Target: a film height of 6.54 Å for InBiSe3 (single layer), to within 0.01 Å, by varying the biaxial strain in its plane. Calculations were done with PBEsol in GPAW 26.7.0. Calculations can only be run at the following settings: 0, +0.75, +1.5 and +3 %.

The run at 0 % comes out at 6.65 Å. Starting from an extreme setting gave a value above the target. That leaves only the settings on one side, and +0.75 % comes next, at 6.59 Å. Linearly, the target should lie near +1.37 %. The closest setting available is +1.5 %, and it gives 6.54 Å. That meets the tolerance, and the search finishes after three runs.